# TaAl3 (I4/mmm): reaching a target density by varying the pressure

Search for TaAl3 (I4/mmm): at what pressure is the density equal to 7.238 g/cm³, within 0.040 g/cm³? Each run is a CHGNet 0.3.0 calculation in the chgnet package. Runs are available only at 0, 4, 8 and 16 GPa.

The search starts at 0 GPa. The result is 6.782 g/cm³. The value is too low, and pressure raises the density. So 4 GPa comes next. It gives 7.039 g/cm³.

A straight line through the two latest runs meets the target at about 7.1 GPa. At 8 GPa, the nearest setting, the run gives 7.250 g/cm³. This meets the target of 7.238 g/cm³. No further runs.

All runs are listed below in the order in which they were made.

| pressure (GPa) | density (g/cm³) |
|---|---|
| 0 | 6.782 |
| 4 | 7.039 |
| 8 | 7.250 |